Finding the right biaxial strain in the (0001) plane for a chosen static permittivity in AlGaO3 (R3c)

At which biaxial strain in the (0001) plane does the static permittivity of AlGaO3 (R3c) reach 14.33, give or take 0.10? Calculations with LDA in the unnamed code can answer that. Results can be obtained for 0, +1.2, +2.4 and +3.6 % and nothing in between.

To begin with, a run at 0 % gives 12.17. The opening run sat at one end of the range of settings, and its value was too low. With only one direction left to explore, we move to +1.2 %, which produces 12.79. Drawing a straight line through the last two results puts the target near +4.2 %. We take +3.6 %, the closest setting on offer, and get 14.38. This meets the target of 14.33 within the tolerance, so no further runs are needed. In all, the search took three runs.